Which of 11 crystals that contain mercury has a volume per atom of 33.120 Å³, within 0.500 Å³? I calculate the volume per atom with rev-vdW-DF2 in Quantum ESPRESSO, one candidate at a time.

The candidates and their known mean atomic mass are as follows.

<table>
<tr><th>candidate</th><th>structure</th><th>mean atomic mass (u)</th></tr>
<tr><td>HgI2</td><td>Cmc2_1</td><td>151.46</td></tr>
<tr><td>HgCl2</td><td>P4_2/nmc</td><td>90.50</td></tr>
<tr><td>HgSnS2</td><td>P-6m2</td><td>95.86</td></tr>
<tr><td>HgPb2I6</td><td>P3m1</td><td>152.93</td></tr>
<tr><td>HgGeSb2Te5</td><td>P3m1</td><td>128.30</td></tr>
<tr><td>HgBr2</td><td>P4_2/nmc</td><td>120.13</td></tr>
<tr><td>HgSbI2N</td><td>Amm2</td><td>118.03</td></tr>
<tr><td>HgSnS2</td><td>R3m</td><td>95.86</td></tr>
<tr><td>CdHgS2</td><td>P-6m2</td><td>94.28</td></tr>
<tr><td>Hg2SeS</td><td>Amm2</td><td>128.05</td></tr>
<tr><td>HgAsI2N</td><td>Amm2</td><td>108.66</td></tr>
</table>

Earlier results for crystals that contain mercury show that those with a higher mean atomic mass mostly have a larger volume per atom. I use this to choose the next candidate. I start with CdHgS2, which gives 28.660 Å³. Since this falls short, the next candidate should have a higher mean atomic mass. I choose HgSbI2N, at 118.03 u, and get 33.277 Å³. The result lies within the tolerance, so this crystal is the one sought.